**Screening crystals that contain silicon for a chosen maximum zone-centre phonon frequency without LO shift**

Out of 9 crystals that contain silicon, which one has a maximum zone-centre phonon frequency without LO shift of 384 cm⁻¹ within 30 cm⁻¹? Candidates are calculated one at a time with PET-OMat-S+D3(BJ) in UPET to answer this. The table below gives the mean atomic mass of each candidate, which is already available.

```
candidate             mean atomic mass (u)
Hf3Si3P8 (C2)                         62.0
Sc2Si2O7 (C2/m)                       23.5
Ti2NiPtSi2 (Pmc2_1)                   67.6
VCoSi (half-Heusler)                  46.0
CoSi (P2_13)                          43.5
Si3Ge3N8 (P-6)                        29.6
ZrSiS (P4/nmm)                        50.5
Zr2Pt2SiGe (R3m)                     112.2
SnSiO4 (Cmmm)                         35.1
```

In earlier results for crystals that contain silicon, those with a higher mean atomic mass have mostly had a lower maximum zone-centre phonon frequency without LO shift, and this guides the choice here. For the first candidate, ZrSiS, the calculated maximum zone-centre phonon frequency without LO shift is 352 cm⁻¹. That is too low, so the next candidate should have a mean atomic mass that is lower: CoSi, with 43.5 u. It gives 453 cm⁻¹. Following a linear estimate based on the last two results, a mean atomic mass near 48.3 u should hit the target. Among the candidates left, VCoSi (46.0 u) is nearest and gives 374 cm⁻¹. This crystal fits the requirement, so no further candidates need to be checked.